### Finding the pressure that gives Y2CdSe4 (P3m1) a chosen maximum zone-centre phonon frequency without LO shift

We want the maximum zone-centre phonon frequency without LO shift of Y2CdSe4 (P3m1) to equal 314.07 cm⁻¹, within 0.40 cm⁻¹. The setting we vary is the pressure. Each run is a PBEsol calculation in VASP 6.6.1. Keep in mind that only a few settings are available. They are 0, 0.5, 1 and 1.5 GPa.

First we try 0.5 GPa. We obtain 317.12 cm⁻¹. We are too high. A single run cannot show the right direction. The second run, at 1.5 GPa, gives 322.87 cm⁻¹. Let us use a straight line through the last two results. It suggests about -0.03 GPa. The closest setting we can run is 0 GPa. The result there is 314.12 cm⁻¹. The result is close enough to the target of 314.07 cm⁻¹. We can stop the search now.